# Search among crystals that contain silicon for a given mean nearest-neighbour distance

Among 15 crystals that contain silicon, we look for one with a mean nearest-neighbour distance of 1.861 Å, to within 0.009 Å. Candidates are calculated one after another with PBE+U in SIESTA 5.4.2. Known in advance for every candidate: the mean atomic mass.

```
candidate           mean atomic mass (u)
TiSiSn2O8 (P3m1)                   36.78
TiSiO4 (F-43m)                     23.32
Si2GeO6 (C2)                       24.98
CaCoSi2O6 (C2/c)                   25.12
TiSi3O8 (P3m1)                     21.68
TiSi2SnO8 (P3m1)                   29.23
CaZnSi2O6 (C2/c)                   25.76
Ca2ZnCoSi4O12 (C2)                 25.44
HfTiSiSnO8 (I-4m2)                 41.76
HfSi2SnO8 (Immm)                   40.11
Hf2SiSnO8 (I-4m2)                  52.65
TiSiO4 (C2)                        23.32
Ti2SiSnO8 (I-4m2)                  30.88
TiSiO4 (Cmcm)                      23.32
SiCO4 (F-43m)                      17.35
```

Earlier results for crystals that contain silicon show that those with a higher mean atomic mass mostly have a larger mean nearest-neighbour distance. This guides the choice of the next candidate. TiSiO4 (F-43m) is calculated first and gives 1.673 Å. To raise the result, HfSi2SnO8 is taken next, with a higher mean atomic mass of 40.11 u. It gives 1.865 Å. The result is within the tolerance, so this is the crystal that was looked for.